Using GPAW 26.7.0 with PBE+D3(BJ), we searched for the strain along [1-100] under uniaxial stress that brought the effective hole mass of Mo2SeS3 (P3m1) to 0.732 mₑ, within a tolerance of 0.004 mₑ. Only the settings 0, +1.2, +2.4 and +3.6 % were available for the calculations.

We started at 0 % and obtained 0.783 mₑ. With the first result too high at an end of the available range, all remaining candidates lay on a single side. +1.2 % was tried next and gave 0.757 mₑ. A linear estimate based on the last two runs gave about +2.4 %, and the next calculation was made at the nearest setting, +2.4 %. It gave 0.729 mₑ. This value fell within the tolerance, so the search was concluded after three runs.